Which strain along [100] under uniaxial stress gives SiO2 (rutile) a minimum direct gap of 5.12 eV within 0.01 eV? Runs with PBEsol in SIESTA answer this. Runs are possible only at -3, -2, -1 and 0 %.

At -2 % the value is 5.25 eV.

The result is too high, but a single run does not give the direction. At -3 %: 5.33 eV.

A straight line through the last two results points to about -0.4 %. The nearest setting, 0 %, gives 5.12 eV.

That matches 5.12 eV within tolerance, and the search stops here, after three runs.